Using Quantum ESPRESSO with PBEsol, we look for the strain along [0001] under uniaxial stress at which the mean nearest-neighbour distance of SiC (P6_3mc) comes to 1.892 Å, to within 0.001 Å. Runs are possible only at -1.5, 0, +1.5 and +3 %.

A first calculation at 0 % returns 1.885 Å. The value so far is too low. Since stretching a crystal usually moves its atoms apart, the next run moves to +1.5 %, which gives 1.889 Å. By a linear estimate, the target lies at about +2.6 %. Running at the nearest setting, +3 %, yields 1.892 Å. The target of 1.892 Å is met within the tolerance, and the search is complete after three runs.